Controlling the band gap of Ge2As2Te5 (P-3m1) through the biaxial strain in the (0001) plane

To locate the biaxial strain in the (0001) plane giving a band gap of 0.67 eV (within 0.01 eV) for Ge2As2Te5 (P-3m1), a series of GLLB-SC calculations was run in GPAW. Prior to these calculations, the structures were relaxed with rVV10. The grid of settings comprised -1.2, 0, +1.2 and +2.4 % only.

The initial setting was 0 %, giving 0.58 eV. The value was too low. To establish which way to proceed, a second run was carried out at +2.4 %, with the result 0.40 eV.

The straight line through the previous two runs crossed the target at about -1.2 %. At -1.2 %, the setting nearest to this, the value was 0.67 eV. The value was within the tolerance, and the search was complete after three runs.